# Tuning the band gap of Rb2S (antifluorite) by pressure

This page records a search for the pressure that brings the band gap of Rb2S (antifluorite) to 4.01 eV (tolerance 0.02 eV), using G0W0@PBE as implemented in VASP 6.6.1. Structural relaxation was carried out beforehand with PBEsol, and the resulting structures were used without further change. Only the following settings can be computed: 0, 2, 4, 6 and 8 GPa.

At 0 GPa, the initial calculation yields 3.59 eV. The value from the first run, taken at an end of the range, was too low. Since the search cannot go further in that direction, it proceeds to 4 GPa, where the value is 3.92 eV. The last two runs, joined by a straight line, point to approximately 5.1 GPa. At 6 GPa, the closest available setting, the value is 4.01 eV. This result is close enough to the target, within the stated tolerance, and the search ends at this point.

The table below lists each run described above, in the sequence in which it was performed.

| pressure (GPa) | band gap (eV) |
|---|---|
| 0 | 3.59 |
| 4 | 3.92 |
| 6 | 4.01 |